At what biaxial strain in its plane does the film height of WSe2 (single layer) come to 3.255 Å, within a tolerance of 0.005 Å? Calculations with PBEsol in Quantum ESPRESSO 7.5 are used to find out. For this question the available runs cover 0, +1, +2 and +4 % only.

The search begins at +1 %, where the result is 3.325 Å. That is above the target, but one run alone does not reveal the direction to take. A second run at 0 % yields 3.350 Å. Taking a straight line through the previous two runs, the target falls at about +3.8 %, and the closest setting that can be used, +4 %, produces 3.255 Å. This result lies within the tolerance, and the search ends.